At what thickness of a film with (111) faces does the minimum direct gap of Cu2O (Pn-3m) reach 0.66 eV, within 0.02 eV? Calculations with r2SCAN in the unnamed code were used to find out. Bear in mind that we can only look at 4.9, 7.3, 9.8 and 12.2 Å, since those are the settings for which runs can be done here.

The first run, at 9.8 Å, gives 0.72 eV. The result lies above the target. To learn which way to move, a second run was made at 7.3 Å, and it gives 0.76 eV.

That step took the value the wrong way. A run on the other side, at 12.2 Å, yields 0.67 eV. This is within the tolerance of the target, so the search stops here after three runs.